Target: volume per atom of AlCo (CsCl type) at 12.73 Å³ ± 0.10 Å³. Variable: share of Co replaced by Ir. Method PBEsol, program VASP 6.6.1. Runs are available only at 0, 33.3, 66.7 and 100 %.

Start at 33.3 %. Result: 12.07 Å³. Value too low. Probe at 66.7 % to find the direction: 12.78 Å³. The result is close enough to 12.73 Å³. Search ends. Interpolated setting for exactly 12.73 Å³: about 64.3 %.